The search runs over 10 crystals of four elements. The target volume per atom is 49.730 Å³, within 0.200 Å³. One candidate at a time gets a PBEsol calculation in VASP. For each candidate, the mean atomic mass is already known. Here it is:

```
candidate   structure  mean atomic mass (u)
Sr2ZrSnO6        Amm2                 48.12
La2TiCuO6       Fm-3m                 48.52
NaLiAl2O4      C222_1                 18.49
Pt4RuMoSi6         Pm                 95.49
ZrHf2CN           R3m                 94.84
LaScAg2O4        P2/m                 57.95
Cs2BaSnI6        P4/m                128.33
Zr2HfWF12        R-3m                 48.30
La2ScTiO6         R-3                 46.66
Ba2YCu3O8      P4/mmm                 48.73
```

Earlier results give us a hint for crystals of four elements. Those with a higher mean atomic mass mostly have a larger volume per atom as well. We let this guide the choice. First up is La2ScTiO6, which gives 12.562 Å³. That is too low. So we want a crystal whose mean atomic mass is higher. We take Cs2BaSnI6, with a mean atomic mass of 128.33 u. It gives 49.787 Å³. That result falls inside the tolerance. The search ends here with this crystal, after two runs.